We looked for the strain along [001] under uniaxial stress that brings the maximum zone-centre phonon frequency without LO shift of FeSi (P2_13) to 476.71 cm⁻¹, with a tolerance of 0.90 cm⁻¹, using PBE in VASP. Our choice was restricted to the settings we could actually run, which were -3, -2, -1 and 0 %.

The run at 0 % comes out at 465.91 cm⁻¹. The value from the first run, at the extreme setting, was too low. With only one direction left to go, we moved on to -1 %. This run gave 470.93 cm⁻¹. A straight line through the last two runs reaches the target at about -2.2 %. The nearest setting we can use is -2 %, and it gives 476.96 cm⁻¹. This is close enough to 476.71 cm⁻¹, and we are done after three runs.

The table that follows gives each of these runs in the order they were performed.

| strain (%) | max. phonon at Γ, no LO shift (cm⁻¹) |
|---|---|
| 0 | 465.91 |
| -1 | 470.93 |
| -2 | 476.96 |